## Matching a wanted density within crystals of space group I4/mmm

The goal is a density of 5.70 g/cm³, within 0.30 g/cm³, found among 10 crystals of space group I4/mmm. The density of each candidate is calculated in turn with r2SCAN in the unnamed code.

Already known for all candidates is the mean atomic mass, listed below.

```
candidate  mean atomic mass (u)
WC2                       69.29
Sb                       121.76
Ni                        58.69
WGe2H4                    47.59
Y2AlN3                    41.14
Hf                       178.49
SrCu2As2                  72.91
H                          1.01
TaSi2                     79.04
Tl                       204.38
```

Earlier results for crystals of space group I4/mmm show that those with a higher mean atomic mass mostly have a higher density. We use this to choose the next candidate.

The first candidate is Hf. Its density comes out at 13.16 g/cm³. Since the result is too high, we turn to WGe2H4, which has a lower mean atomic mass (47.59 u). It gives 7.40 g/cm³. Drawing a straight line through the last two results, the target should lie near a mean atomic mass of 8.96 u. The closest remaining candidate is H (1.01 u), which gave 0.11 g/cm³. The linear estimate is a mean atomic mass of about 36.73 u. Y2AlN3, whose mean atomic mass is 41.14 u, comes nearest and gives 5.24 g/cm³. The window for the mean atomic mass is 41.14 u to 47.59 u, based on the results so far and the rule guiding the search. Checked against the untried candidates, it comes up empty. The nearest value we found was 5.24 g/cm³, for Y2AlN3. The search ends without a match.